Searching over the pressure for a wanted density in Pt2SiGe (P4/mmm)

The aim is to find the pressure at which Pt2SiGe (P4/mmm) has a density of 13.223 g/cm³, to within 0.040 g/cm³. The runs use PBE in VASP 6.6.1. Keep in mind that runs are restricted to 0, 2, 4 and 8 GPa.

At 0 GPa, the result is 12.838 g/cm³.

So far the result is too low. We know that pressure raises the density. That points to 2 GPa, which gives 13.036 g/cm³.

Going by a straight line through the last two results, the target should be near 3.9 GPa. At 4 GPa, the nearest setting, we get 13.226 g/cm³.

Close enough to the target of 13.223 g/cm³. The search ends after three runs.